### Finding the shear strain between [010] and [100] that gives SiGeSn2 (Pm) a chosen mean nearest-neighbour distance

Which shear strain between [010] and [100] yields a mean nearest-neighbour distance of 2.5247 Å (within 0.0002 Å) for SiGeSn2 (Pm)? We answer with GFN1-xTB calculations in tblite. Runs are possible at 0, +1.2, +2.4 and +3.6 %, and at no other setting.

We begin with +1.2 %. The result is 2.5224 Å. That is too low, and one run does not show which way to go, so we try 0 %. It gives 2.5157 Å. The direction is wrong. At +3.6 %, on the other side, we obtain 2.5247 Å. This matches the target 2.5247 Å within the tolerance, so no further run is needed. The search uses three runs.